I ask which of 12 crystals that contain sulfur has an effective electron mass of 0.24 mₑ, within 0.02 mₑ, and calculate the effective electron mass for one candidate at a time with TASK in VASP. Before these calculations I relaxed the crystal structures with a different method, PBEsol.

Earlier calculations give the following values of band gap for the candidates.

| candidate | structure | band gap (eV) |
|---|---|---|
| RbNbS3 | Amm2 | 0.5 |
| NaGaS2 | I-42d | 4.6 |
| LiAgS | half-Heusler | 1.8 |
| CsNbS3 | Amm2 | 1.7 |
| KNa3H4S4 | P1 | 5.6 |
| AgGaS2 | I-42d | 2.3 |
| GaCuS2 | I-42d | 1.9 |
| Zn5Te2Se2S | R3m | 1.8 |
| K3NaH4S4 | P1 | 5.6 |
| GaAuS2 | I-42d | 0.9 |
| Cd5Te2Se2S | R3m | 1.4 |
| ZnHgSeS | P3m1 | 1.3 |

Earlier results for crystals that contain sulfur show that those with a larger band gap mostly have a larger effective electron mass, and I use this to guide the choice.

I start with ZnHgSeS and obtain 0.13 mₑ. To bring the value up I take GaCuS2, whose band gap of 1.9 eV is larger. It yields 0.24 mₑ. This crystal meets the target of 0.24 mₑ, so the search ends here.